Selecting one of the crystals that contain zinc by its minimum direct gap

Among 11 crystals that contain zinc, we look for one with a minimum direct gap of 1.97 eV ± 0.10 eV. Candidates are calculated one by one with HSE06@PBE in GPAW 26.7.0. Structure relaxation had been done beforehand with LDA.

The following table gives the mean atomic mass, already known, for each candidate.

```
candidate      structure  mean atomic mass (u)
MgZn3O4             P3m1                  35.6
ZnCdF4              Cmmm                  42.3
ZnCdW2O8              P2                  56.1
MgZn2S3             P3m1                  41.9
Zn5HgTe6            P3m1                 107.8
Sr2ZnWO6          P2_1/c                  52.0
Zn8Te2Se3S3         P3m1                  69.5
ZnSe         zinc blende                  72.2
Ta2Zn4O9           P-3c1                  51.2
MgZn5O6             P3m1                  37.3
Zn3BeCd4Se8           Pm                  80.4
```

Earlier calculations on crystals that contain zinc show mean atomic masses and minimum direct gaps mostly moving in opposite directions: a higher mean atomic mass tends to come with a smaller minimum direct gap. The search relies on this.

1. We begin with Zn5HgTe6. Its minimum direct gap comes out as 1.52 eV.
2. This is too low, so the next candidate has a lower mean atomic mass: Zn3BeCd4Se8, at 80.4 u. It gives 1.96 eV.

This crystal is the match, and the search concludes.